Which biaxial strain in the (0001) plane brings the in-plane stress of Si3H (P-3m1) to 3.300 GPa within 0.400 GPa? Runs with rev-vdW-DF2 in VASP answer this. Calculations exist for -2, -1, +1 and +2 % and for no other settings.

The first run, at −1 %, gives −1.939 GPa.

Because more stretching needs more tensile stress, a result that is too low calls for a move toward +2 %. That run gives 3.532 GPa.

That is close enough to 3.300 GPa. The search stops after two runs.

Exactly 3.300 GPa would need about +1.87 %, by interpolation between runs.